Effect of thickness of a film with (11-20) faces on the minimum direct gap of CdS (wurtzite)

The aim is the thickness of a film with (11-20) faces giving CdS (wurtzite) a minimum direct gap of 2.36 eV, within 0.03 eV, found by PBEsol calculations in VASP 6.6.1. The runs are restricted to 4.1, 6.2, 8.3 and 10.3 Å.

Initially, at 6.2 Å, the value is 2.04 eV. The value is too low, and one run does not show which way to go, so 10.3 Å is tried next: 1.73 eV. Since the value moved away from the target, 4.1 Å, on the opposite side, is tried: 2.37 eV. This meets the target within the tolerance and concludes the search.

The runs described above are listed below in the order performed.

| thickness (Å) | minimum direct gap (eV) |
|---|---|
| 6.2 | 2.04 |
| 10.3 | 1.73 |
| 4.1 | 2.37 |